Among 8 crystals that contain barium, a crystal with a shear modulus of 116.5 GPa, within 4.0 GPa, is sought. Calculations with PET-OMAD-S+D3(BJ) in UPET are carried out for one candidate after another. Listed below, for each candidate, is the mean nearest-neighbour distance as obtained in earlier calculations.

<table>
<tr><th>candidate</th><th>structure</th><th>mean nearest-neighbour distance (Å)</th></tr>
<tr><td>BaTiO3</td><td>cubic perovskite</td><td>2.137</td></tr>
<tr><td>BaSnO3</td><td>cubic perovskite</td><td>2.219</td></tr>
<tr><td>Ba2TiSnO6</td><td>Fm-3m</td><td>2.146</td></tr>
<tr><td>BaCl2</td><td>fluorite</td><td>3.102</td></tr>
<tr><td>BaSeS</td><td>Cc</td><td>2.578</td></tr>
<tr><td>BaCl2</td><td>CdI2 type</td><td>3.026</td></tr>
<tr><td>BaNa2S2</td><td>P-3m1</td><td>2.833</td></tr>
<tr><td>K2BaS2</td><td>P-3m1</td><td>3.036</td></tr>
</table>

For crystals that contain barium, earlier results indicate that the shear modulus mostly falls as the mean nearest-neighbour distance rises. Candidates were therefore chosen on this basis.

The first candidate is BaSnO3, and its shear modulus comes out as 100.7 GPa. The last value lies below the target. Moving to a smaller mean nearest-neighbour distance, BaTiO3 (2.137 Å) is calculated, and 117.6 GPa is obtained. The target of 116.5 GPa is matched within the tolerance by this crystal, and the search was closed after two runs.